Screening crystals of three elements by maximum atomic spin moment

We searched 14 crystals of three elements for one with a maximum atomic spin moment of 1.711 μB, within 0.100 μB, computing the maximum atomic spin moment of each candidate in turn with LDA in CP2K. Each structure was first relaxed with PBEsol, and these calculations started from the result.

For each candidate the density of states near the Fermi level is already known from earlier calculations:

| candidate | DOS within 0.2 eV of the Fermi level (states/eV per atom) |
|---|---|
| YMnGa (P4/nmm) | 0.899 |
| ZrFe2Sn2 (I4/mmm) | 0.710 |
| Mn2AlB2 (Cmmm) | 0.537 |
| Mn2CdSi (P4/mmm) | 0.620 |
| Mn3InO6 (R3) | 0.313 |
| AlFe2Sn (Heusler) | 0.949 |
| MnFeCo2 (Imm2) | 0.769 |
| V3Sb2Se3 (P-62m) | 0.798 |
| K3CoF6 (Fm-3m) | 0.752 |
| CoNi2Cu (P2/m) | 1.294 |
| MnFeNi6 (P4/mmm) | 0.714 |
| CoCu2Ag (P3m1) | 1.319 |
| FeCuSe2 (R-3m) | 0.654 |
| GaFe6Ge2 (P-62m) | 0.824 |

In earlier results for crystals of three elements, the maximum atomic spin moment was mostly smaller where the density of states near the Fermi level was higher. The search uses this as a guide.

A first calculation for YMnGa yields a maximum atomic spin moment of 2.763 μB. Since the result is too high, we chose CoNi2Cu, whose density of states near the Fermi level is higher at 1.294 states/eV per atom, and obtained 1.702 μB. This is within the tolerance, so the crystal sought has been found after two runs.